At what pressure does the lattice parameter c of TiGeO4 (Cmmm) come to 2.927 Å? A result within 0.001 Å is accepted, and each run is made with rigid-ion Morse in LAMMPS 22 Jul 2025. Only a limited set of settings is available for the calculations, namely 0, 2.5, 5 and 7.5 GPa.

First, the calculation is carried out at 0 GPa. The result is 2.941 Å.

The next setting is fixed by the observation that pressure usually shortens the lattice parameters. As the present value is too high, the run is made at 2.5 GPa. It gives 2.934 Å.

From a linear estimate based on the last two results, the target should be reached near 5.0 GPa. The run is therefore made at 5 GPa, the closest setting available, and 2.927 Å is obtained.

The result agrees with the target within the tolerance, so the search is stopped after three runs.